The goal here is to find, among 9 crystals that contain indium, a crystal with a band gap of 1.8 eV, within 0.1 eV. Each candidate is calculated separately with PBE+D3(BJ) in CP2K 2026.2. Before these calculations, the structures had been relaxed with another method, PBEsol.

The table below lists the mean atomic mass of each candidate, which is already known.

```
candidate   structure  mean atomic mass (u)
LiInPI            R3m                 69.91
AlGaInP3           Cm                 50.74
AlGaIn2Sb4       P3m1                101.67
Ga3InP4          P3m1                 55.99
AlInAg2Se4       Ama2                 84.18
Al2Ga3InN6         Cm                 38.50
InCuSeS           R3m                 72.35
Al3InB2N6          P1                 25.12
In2AsP          P-4m2                 83.88
```

Earlier results for crystals that contain indium show that those with a higher mean atomic mass mostly have a smaller band gap. We use this to guide the choice of the next candidate.

The search starts with AlInAg2Se4, which gives 0.0 eV. That is too low. Moving to a lower mean atomic mass, we take AlGaInP3, whose mean atomic mass is 50.74 u. Its result is 1.6 eV. From a linear estimate, a mean atomic mass of about 46.56 u should hit the target. Of the remaining crystals, Al2Ga3InN6 is closest at 38.50 u, and its result is 1.8 eV. That is close enough to 1.8 eV, and the search among the crystals is complete.